Here the aim was an electron affinity of 2.859 eV, within 0.100 eV, among 9 films that contain boron. Each candidate was calculated in turn at the PBE level in VASP. The crystal structures used here had previously been relaxed with PBEsol. Below, the candidates are listed together with their band gap, taken from earlier calculations.

```
candidate         crystal structure                    film  band gap (eV)
ScAl2B3N6(11-20)                  –  8 Å, Sc at the surface           1.80
AlGaB2N4(11-20)                P3m1                   7.2 Å           2.17
RbBSe3(010)                  P2_1/c                  18.4 Å           1.65
Al2BAs3(11-20)                 P3m1                   9.5 Å           0.55
Al2B3N5(100)                     C2                  12.5 Å           3.54
B2PN(11-20)                     R3m                   7.2 Å           0.17
CuBS2(110)                    I-42d                   7.0 Å           1.44
TaBO4(110)                 I4_1/amd                  13.2 Å           3.39
CsBSe3(001)                  P2_1/c                  11.8 Å           1.57
```

Guided by earlier results for films that contain boron, candidates were chosen on the basis that a larger band gap mostly goes with a smaller electron affinity among them. The first candidate, B2PN(11-20), gives an electron affinity of 4.828 eV. Next, AlGaB2N4(11-20) was chosen for its larger band gap of 2.17 eV, since the previous value was too high. It yields 2.898 eV. With this result within the tolerance, the crystal meets the target of 2.859 eV, and no further candidates were examined.